# A search by ionisation energy among films with (100) faces

Question: which of 14 films with (100) faces has an ionisation energy of 6.5 eV, within 0.1 eV? The ionisation energy is calculated with PBE0@PBE in GPAW, one candidate at a time. Structures: relaxed first with PBE, a separate method.

We start from known values. Earlier calculations give the following band gap for the candidates:

```
candidate,crystal structure,film,band gap (eV)
Al6Ga4As5P5(100),–,"8 Å, P at the surface",2.565
SnPbSe2(100),P4/nmm,6.5 Å,1.500
Si2CN4(100),Aea2,13.8 Å,5.870
SiGe5(100),Imm2,"6.1 Å, H-capped",2.663
Al3Ga2As5(100),–,"8 Å, As at the surface",2.443
Cs3Na6B3Se2O7(100),–,"9 Å, Se at the surface",3.441
SrCaH4(100),Pmn2_1,5.6 Å,4.890
ZrO2(100),P4_2/nmc,5.4 Å,5.261
SiGeN2O(100),P2_1,4.8 Å,4.814
Al2O3(100),C2/m,11.6 Å,6.822
BAsO4(100),I-4,6.9 Å,6.270
BeO(100),P4_2/mnm,9.3 Å,7.987
YTeF(100),P4/nmm,12.2 Å,2.383
Pb5TeS4(100),C2/m,12.4 Å,1.968
```

Earlier data on films with (100) faces help here. Those with a larger band gap tend to have a higher ionisation energy. So the band gap points to the next candidate. Start with Al2O3(100). Result: 8.7 eV. The last result is too high. So a crystal with a smaller band gap is next: Cs3Na6B3Se2O7(100), with 3.441 eV. It gives 4.6 eV. A straight line through the last two results puts the target at a band gap of about 5.008 eV. Of the candidates left, SrCaH4(100) comes nearest, at 4.890 eV. It gives 5.4 eV. Linear estimate from the last two results: a band gap of about 6.882 eV. The nearest remaining candidate is BAsO4(100) (6.270 eV). Result: 8.7 eV. From the last two results, a straight line gives a band gap of about 5.350 eV. The candidate ZrO2(100), at 5.261 eV, is nearest. It gives 6.5 eV. The tolerance is met, so this is the crystal we wanted.